### The lattice parameter a of Ti2TaPd3Ge3 (Amm2) as a function of share of Pd replaced by Ni

We look for the share of Pd replaced by Ni that brings the lattice parameter a of Ti2TaPd3Ge3 (Amm2) to 3.770 Å, to within 0.003 Å, calculating with PBE in CP2K. Only the settings 0, 33.3, 66.7 and 100 % were available for the calculations.

The first run, at 66.7 %, gives 3.755 Å.

The result falls short of the target, and one run gives no direction, so the next run is at 33.3 %. It gives 3.769 Å.

Since the result now agrees with the target within the tolerance, no further runs are needed.